For In2SeS (P-6m2), we searched for the pressure yielding a density of 5.183 g/cm³ within 0.010 g/cm³, with each run calculated at the PET-MAD-S 1.6+D3(BJ) level in UPET 0.3.1. Runs can be carried out only at 0, 0.5, 1 and 1.5 GPa, with no intermediate settings.

We began at 0 GPa, which yields 5.094 g/cm³.

With the current value too low, the choice of the next setting follows from the fact that pressure raises the density. Accordingly, 0.5 GPa is calculated next and yields 5.178 g/cm³.

This agrees with the target of 5.183 g/cm³ within the tolerance, and the search therefore ends here.